Using PBEsol in VASP, we search for the biaxial strain in the (0001) plane at which the mean nearest-neighbour distance of Ta6NbC7 (R-3m) equals 2.229 Å within 0.001 Å. Keep in mind that runs exist for -1, 0, +1 and +2 % only.

At +2 %, the first calculation gives 2.238 Å. At this point the result is too high, and stretching a crystal usually moves its atoms apart. The search therefore continues with +1 %, which yields 2.229 Å. This is within the tolerance, so the search ends here.